The density of W5Mo2 (C2/m) should come to 16.696 g/cm³, within 0.020 g/cm³. The question is which biaxial strain in the (010) plane achieves this, and MACE-MPA-0 calculations in MACE 0.3.16 settle it. Runs were possible at a fixed set of values, namely -2.4, -1.6, -0.8 and 0 %.

A first run at -1.6 % returns 16.827 g/cm³.

The value stands too high at this point. Because stretching a crystal usually lowers its density, the right move is clear. The search goes to -0.8 %. There it finds 16.690 g/cm³.

It lies within the tolerance of the target. No further run is needed.